# Adjusting the biaxial strain in the (001) plane until AlP (zinc blende) has the wanted band gap

At what biaxial strain in the (001) plane does AlP (zinc blende) reach a band gap of 1.37 eV, to within 0.02 eV? I run PBE calculations in ABINIT 10.8.3 to answer that. Keep in mind that the setup allows -4.5, -3, -1.5 and 0 % and nothing else.

The first run, at -4.5 %, gives 1.22 eV.

A value below the target came from the very first run, which used an extreme setting. Only the settings on the opposite side are left, and -3 % is tried next, giving 1.36 eV. It falls within the tolerance, which ends the search after two runs.